For 13 crystals of three elements, the effective hole mass is computed one by one with PW91 using FLEUR, until a value of 0.42 mₑ within 0.05 mₑ is found. Structural relaxation was carried out in advance with PBEsol. The table below lists the candidates together with their minimum direct gap, as obtained in earlier calculations.

```
candidate,structure,minimum direct gap (eV)
La2SO2,P-3m1,3.3
TiSiC2,P6_3mc,1.0
Sc4InN5,R-3m,1.4
NaLi2F3,Immm,7.7
KTlBr2,P-3m1,3.2
ScAgS2,R-3m,1.6
KTlI2,P-3m1,2.9
MgAl2C2,P-3m1,3.0
YInN2,P-3m1,1.1
KTlCl2,P-3m1,3.7
YAlN2,P4/mmm,0.5
Sc3In2N5,I4/mmm,0.4
Na3In2F5,I4/mmm,2.0
```

For crystals of three elements, a larger effective hole mass has mostly been found together with a larger minimum direct gap in earlier results, and candidates are chosen on this basis.

The first candidate is KTlI2, and its effective hole mass comes out as 1.09 mₑ.

The value exceeds the target. Next, YInN2 is chosen for its smaller minimum direct gap (1.1 eV), and 0.45 mₑ is obtained.

This is the crystal that was sought, and the search ends after two runs.